One of 9 crystals of space group P-4m2 that contain tin is to be found whose maximum zone-centre phonon frequency without LO shift is 459.5 cm⁻¹, to within 5.0 cm⁻¹. GFN1-xTB calculations in tblite treat one candidate at a time. The mean nearest-neighbour distance of each candidate is known from earlier calculations and listed below.

| candidate | mean nearest-neighbour distance (Å) |
|---|---|
| Ge3Sn | 2.533 |
| Si5Sn3 | 2.529 |
| SiGe2Sn | 2.497 |
| GeSnC14 | 1.654 |
| SiGeSn2 | 2.619 |
| Si14GeSn | 2.427 |
| Si2GeSn | 2.497 |
| Si3Ge4Sn | 2.478 |
| Si7Sn | 2.436 |

Guide: among crystals of space group P-4m2 that contain tin, earlier results link a larger mean nearest-neighbour distance with a lower maximum zone-centre phonon frequency without LO shift in most cases. GeSnC14 is calculated first and gives 1298.6 cm⁻¹. The result is above the target. A larger mean nearest-neighbour distance is needed, so Si7Sn (2.436 Å) comes next and gives 456.1 cm⁻¹. The search is over: this is the crystal sought. Total: two runs.